This section finds the biaxial strain in the (001) plane giving HfO2 (P2_1/c) a density of 10.11 g/cm³, within 0.02 g/cm³, using PW91 calculations in SIESTA 5.4.2. Calculations are available only at -2, -1, 0, +1 and +2 %.

A first calculation at 0 % gives 9.91 g/cm³.

The current value is too low. Since stretching a crystal usually lowers its density, the next setting is -2 %, which gives 10.11 g/cm³.

This value meets the target within the tolerance, and the search is finished after two runs.